Picking one of the crystals that contain thallium by its effective hole mass

Our question: which of 12 crystals that contain thallium has an effective hole mass of 1.277 mₑ, within 0.040 mₑ? We calculate the effective hole mass for one candidate at a time, with PBEsol in VASP.

Each candidate's minimum direct gap is known from earlier calculations. The table lists them.

```
candidate              minimum direct gap (eV)
CaGaTlN2 (Cm)                            0.686
Tl2TeO3 (C2/m)                           2.317
NbTlPt (half-Heusler)                    0.694
VTlGeC (R3m)                             0.711
RbTlO (P4/nmm)                           1.023
Tl2Ag2SnS4 (Ibam)                        1.282
TlCl (Cmcm)                              2.143
Tl3AsS3 (R3m)                            0.717
Tl2Au2SnS4 (Ibam)                        1.136
Tl2SnPbIBr5 (Pmmm)                       0.457
VTl3Se4 (I-43m)                          1.508
AlTlF4 (I4/mcm)                          4.117
```

For crystals that contain thallium, past results show a trend. When the minimum direct gap is larger, the effective hole mass is mostly larger as well. We let this guide the search.

We start with Tl2SnPbIBr5. The result is 0.060 mₑ. To bring the value up, the next candidate has a larger minimum direct gap: AlTlF4 (4.117 eV). The result is 1.293 mₑ. This crystal is the one we were looking for.